## Searching crystals that contain nitrogen for a wanted band gap

Among 11 crystals that contain nitrogen, we are looking for one whose band gap is 1.84 eV, to within 0.20 eV. Each candidate is calculated in turn with HSE06 in VASP. The structures used here come from an earlier relaxation with LDA.

We already know the mean atomic mass of all candidates, as the following table shows.

\begin{tabular}{lrr}
\hline
candidate & structure & mean atomic mass (u) \\
\hline
Si5GeN8 & Pm & 23.22 \\
ZnGeN2 & Pna2\_1 & 41.51 \\
HfSi2GeN4O2 & P1 & 39.53 \\
InAlN2 & P3m1 & 42.45 \\
Os2P2NCl & Pc & 81.98 \\
YScGaN3 & P3m1 & 40.93 \\
Sc2AlInN4 & P2/m & 35.97 \\
Al3Ga5Sb3As2N3 & P3m1 & 61.67 \\
K2Zn3TeN2 & P6/mmm & 53.74 \\
ScAlInN3 & P3m1 & 38.13 \\
Li5GaTeN2 & P4/mmm & 28.89 \\
\hline
\end{tabular}

Among crystals that contain nitrogen, a higher mean atomic mass usually goes with a smaller band gap, according to earlier results. This helps us decide which candidate to try next. We begin with HfSi2GeN4O2, which gives 5.16 eV. The value lies above the target, so we turn to Al3Ga5Sb3As2N3, whose mean atomic mass of 61.67 u is higher. It comes out at 0.00 eV. From a straight line through the previous two results, the target should sit at a mean atomic mass near 53.78 u. The best match left is K2Zn3TeN2, whose mean atomic mass is 53.74 u, and it gives 1.80 eV. So this crystal is the one we were searching for, and we can stop here.